# Finding the biaxial strain in the (0001) plane for a target density in AlInAs2 (R3m)

This search concerns AlInAs2 (R3m) and its density. The target is 4.768 g/cm³, with a tolerance of 0.020 g/cm³. The setting to vary is the biaxial strain in the (0001) plane, and the runs use PBE in GPAW. The only settings that can be computed are -2.4, -1.2, 0, +1.2 and +2.4 %.

The first run is at 0 %. It gives 4.596 g/cm³.

The current value is too low. From physics, stretching a crystal usually lowers its density. The search therefore moves to −2.4 %. This run gives 4.762 g/cm³.

The result falls inside the tolerance. The search is complete.